### LiNbS2 (P-6m2): setting the density with the biaxial strain in the (0001) plane

Using PBEsol in GPAW, we look for the biaxial strain in the (0001) plane that brings the density of LiNbS2 (P-6m2) to 4.383 g/cm³, with a tolerance of 0.004 g/cm³. The available settings are limited to -1.5, -1, -0.5 and 0 %.

The first calculation is done at 0 %. It comes out at 4.351 g/cm³. Our current value is too low, and stretching a crystal usually lowers its density. The search therefore moves to −1 %, which gives 4.411 g/cm³. From a straight line through the previous two runs, the estimate is about −0.53 %. The next run is at −0.5 %, as near to it as we can get, giving 4.381 g/cm³. This lies within the tolerance around the target of 4.383 g/cm³, and the search stops after three runs.